**Searching point defects in crystals that contain phosphorus for a target defect formation energy**

Using r2SCAN+rVV10 in the unnamed plane-wave code, we go through 11 point defects in crystals that contain phosphorus one by one, looking for a defect formation energy of 3.9 eV within 0.1 eV. The table below lists the maximum shift of a host atom for each candidate, taken from earlier calculations.

\begin{tabular}{lrrr}
\hline
candidate & crystal structure & defect & max. shift of a host atom (Å) \\
\hline
AlInP2 & P-4m2 & Cu interstitial, cell of 33 atoms & 0.09 \\
V5P3N & P6\_3/mcm & O interstitial, cell of 37 atoms & 0.66 \\
B6PN5 & P31m & B vacancy (next to 3 N), cell of 35 atoms & 0.45 \\
Al3InP4 & I-42m & In-on-Al antisite (site 1 of 2), cell of 32 atoms & 0.14 \\
Ga3In4AsP6 & Cm & P-on-In antisite (site 3 of 4), cell of 28 atoms & 0.30 \\
Cu3PS4 & Pmn2\_1 & Cu vacancy (site 2 of 2), cell of 31 atoms & 0.13 \\
LiNi2P2 & I4/mmm & P vacancy, cell of 24 atoms & 0.16 \\
InBP2 & P3m1 & B-on-P antisite (3-fold site), cell of 36 atoms & 0.34 \\
TaNbAsP & Imm2 & Ta-on-Nb antisite, cell of 36 atoms & 0.00 \\
GaAlP2 & R3m & Ga-on-Al antisite, cell of 28 atoms & 0.02 \\
CdPbPF & P4/nmm & Pb-on-P antisite, cell of 32 atoms & 0.13 \\
\hline
\end{tabular}

For point defects in crystals that contain phosphorus, earlier calculations suggest that the maximum shift of a host atom and the defect formation energy tend to rise together: a larger maximum shift of a host atom mostly means a higher defect formation energy. That guides which candidate to try.

Our first calculation is for the P-on-In antisite in Ga3In4AsP6 and gives 2.6 eV. That is too low, so a crystal with a larger maximum shift of a host atom is next: the B vacancy in B6PN5, whose maximum shift of a host atom is 0.45 Å. It gives 3.9 eV. That matches the target of 3.9 eV, and the search ends after two runs.